This search looks for the share of Pb replaced by Ba that brings the volume per atom of Pb2SO5 (C2/m) to 17.9 Å³ within 0.1 Å³. All runs use PW91 in SIESTA. At present, the calculations can be carried out at 0, 25, 50, 75 and 100 % only.

A first run at 25 % comes out at 17.1 Å³.

Since the value is too low and a single run gives no direction, 75 % is tried next, with a result of 17.8 Å³.

Here the result falls within the tolerance around the target 17.9 Å³, and the search ends.